Finding the pressure that gives Zr2SN2 (P-3m1) a target c-axis lattice thermal conductivity at 300 K

The search looks for the pressure that brings the c-axis lattice thermal conductivity at 300 K of Zr2SN2 (P-3m1) to 10.84 W/(m K) within 0.30 W/(m K), using PBEsol calculations in VASP 6.6.1. The available settings are 0, 2, 4 and 8 GPa. Runs at other settings are not possible.

Run 1 at 4 GPa: 11.81 W/(m K). This is too high, and one run does not show which way to go, so a second run is made at 8 GPa. It gives 14.61 W/(m K). The linear estimate from the last two runs is about 2.6 GPa. The next run uses the nearest available setting, 2 GPa, and gives 10.66 W/(m K). That is close enough to 10.84 W/(m K), and no further runs are made.